Calculations with VASP, using HSE06, are employed to determine the share of As replaced by Sb at which the mean nearest-neighbour distance of CdSiAs2 (I-42d) equals 2.530 Å to within 0.008 Å. Calculations are, however, available only at 0, 25, 50, 75 and 100 %, so the answer must be drawn from these settings alone.

Starting at 0 %, one obtains 2.434 Å. At the extreme setting tried first, the value came out too low. This leaves only the settings on one side of it, and of these 25 % is the next to be tried, yielding 2.460 Å. A linear estimate from the last two points places the target near 92 %, so the next run is at 100 %, the closest setting available. It gives 2.647 Å. A straight line through the last two runs reaches the target at about 53 %. The nearest available setting is 50 %, which gives 2.511 Å. The results at 50 % and 100 % fall on either side of the target. A run at the intermediate setting 75 % gives 2.531 Å. The result lies within the tolerance, so no further runs are needed. The runs, interpolated, suggest that 2.530 Å itself corresponds to approximately 73.7 %.